The aim is to find, among 8 crystals of space group P3m1, one with a band gap of 0.497 eV, within 0.100 eV. Candidates are calculated one after the other with rSCAN in GPAW. Before these calculations, all structures had been relaxed with PBE.

The candidates and their known mean atomic masses:

| candidate | mean atomic mass (u) |
|---|---|
| InAlN2 | 42 |
| Ga2InP3 | 58 |
| GaInAs2 | 84 |
| Ge3Sn4Pb | 112 |
| HgZnTe2 | 130 |
| Al3Ga2BN6 | 26 |
| GaAlN2 | 31 |
| MgZnTe2 | 86 |

The search is guided by earlier results for crystals of space group P3m1, in which a higher mean atomic mass mostly came with a smaller band gap.

Run 1: InAlN2, with a band gap of 1.262 eV. Since the value is above the target, the search moves to a higher mean atomic mass. Ga2InP3, at 58 u, yields 1.199 eV. The value is too high. The candidate GaInAs2 has a higher mean atomic mass, 84 u, and its result is 0.000 eV. No match was found in this search. Based on the computed values and the rule used to pick candidates, the crystal sought should have its mean atomic mass between 58 u and 84 u. The untried candidates all lie outside this range. GaInAs2 came closest, with 0.000 eV.